Out of 13 crystals that contain gallium, one is sought whose Young's modulus equals 68.27 GPa within 7.00 GPa. The Young's modulus is computed candidate by candidate with PBE in the unnamed code.

Earlier calculations give the mean nearest-neighbour distance of each candidate. The values are listed below.

```
candidate    structure  mean nearest-neighbour distance (Å)
AlGaPN            Pmm2                                2.084
Y2Sc3GaN6           R3                                2.096
GaInN2              Cm                                2.023
Sc3GaO6            R-3                                2.049
LaGaB2O6            R3                                1.553
Ga3InN4           P3m1                                1.985
Ca3Al2GaSb        Imm2                                2.868
Ga2InB3P3N3       P31m                                1.801
GaInO3        P6_3/mmc                                2.015
Ga6As3P2N         P31m                                2.243
AlGa2SbAs2        P3m1                                2.517
GaAuGeSe4          I-4                                2.461
YSc3GaN5           R3m                                2.259
```

Among crystals that contain gallium, a larger mean nearest-neighbour distance mostly goes with a smaller value of the Young's modulus, according to earlier results. The search uses this relation.

For the first candidate, Y2Sc3GaN6, the Young's modulus is 132.76 GPa. Too high a value calls for a larger mean nearest-neighbour distance. The candidate AlGa2SbAs2, with 2.517 Å, is calculated next and gives 81.96 GPa. This result is too high. A crystal with a larger mean nearest-neighbour distance is taken next. This is Ca3Al2GaSb, with a mean nearest-neighbour distance of 2.868 Å, and it gives 66.28 GPa. This crystal meets the target of 68.27 GPa within the tolerance. Three runs were needed in total.